# Which of the elemental crystals has the desired elastic constant C11?

Here, 14 elemental crystals are candidates for an elastic constant C11 of 142.6 GPa, with a tolerance of 6.0 GPa. Their elastic constants C11 are calculated singly with PBE+D3(BJ), run in VASP, until one fits.

Each candidate's volume per atom is known from earlier work of this kind and is shown in the following table.

```
candidate,volume per atom (Å³)
S (P3_221),23.82
Ge (diamond),23.42
As (R-3m),20.99
Te (P3_121),32.03
Se (P3_121),24.44
Cs (fcc),110.68
Te (P3_221),32.06
S (Pm-3m),16.47
Sn (diamond),35.50
Cd (fcc),21.35
Ba (fcc),60.57
K (fcc),68.95
Se (P3_221),24.43
As (Pm-3m),19.52
```

Among elemental crystals, previous calculations indicate that a larger volume per atom usually goes with a lower elastic constant C11. This trend informs which candidate to examine next. The search starts with Sn, which gives 58.9 GPa. Too low, then. Moving to a smaller volume per atom leads to S (Pm-3m) (16.47 Å³), for which the calculation returns 141.7 GPa. This crystal fulfils the requirement, and no further candidates need to be examined.